Solving for isotropic strain at a prescribed energy above the undeformed crystal of Ga2O3 (corundum)

For Ga2O3 (corundum), which isotropic strain gives an energy above the undeformed crystal of 13 meV/atom within 3 meV/atom? Calculations with PBEsol in the unnamed plane-wave code decide. The admissible settings are -3, -2.25, -1.5 and −0.75 %, and no others.

At −3 %, the first run gives 60 meV/atom.
It is known that the energy rises as the crystal is deformed further. With the value too high, the search moves to −1.5 %, which gives 14 meV/atom.
This is within the tolerance, and the search ends.